Which thickness of a film with (11-20) faces brings the minimum direct gap of InSb (wurtzite) to 1.12 eV, within 0.04 eV? Calculations with PBE in GPAW can answer this. The available settings are limited to 4.7, 7, 9.4 and 11.7 Å, so the answer has to be taken from among these.

At 11.7 Å, the calculation gives 0.69 eV.

Since the starting point was an extreme setting and the result was too low, the search can only move in one direction. The next candidate is 9.4 Å, and it yields 0.95 eV.

Since the previous step helped but did not suffice, 7 Å was tried next and gave 1.10 eV.

With the result inside the tolerance, the search stops at this point.